For ScInN2 (R-3m), the biaxial strain in the (0001) plane is to be found at which the mean nearest-neighbour distance comes to 2.2805 Å, with a tolerance of 0.0020 Å. The runs are done with PW91 in SIESTA 5.4.2. Only the settings -1.6, -0.8, 0, +0.8 and +1.6 % can be used for the runs.

First, 0 % is tried. This gives 2.2909 Å. It is known that stretching a crystal usually moves its atoms apart. With the current value too high, the search was therefore moved to -1.6 %, which gave 2.2722 Å. The last two runs are joined by a straight line, which meets the target at about -0.89 %. The nearest setting, -0.8 %, gives 2.2815 Å. Since the tolerance is satisfied, the search stops at this point, after three runs.